For ZnIn2O4 (Pnma), the pressure is varied until the mean nearest-neighbour distance comes within 0.0007 Å of 2.0149 Å. All runs use PBEsol in SIESTA. Runs are available only at 0, 1.5, 3, 4.5 and 6 GPa.

The first run, at 0 GPa, gives 2.0183 Å. The last result was too high. The choice of the next setting follows from the fact that pressure usually brings the atoms closer together. That setting is 3 GPa. It yields 2.0117 Å.

A straight line through the last two runs reaches the target at about 1.5 GPa. The nearest available setting is 1.5 GPa. It gives 2.0150 Å. 1.5 GPa gives 2.0150 Å, which matches 2.0149 Å within the tolerance. The search used three runs.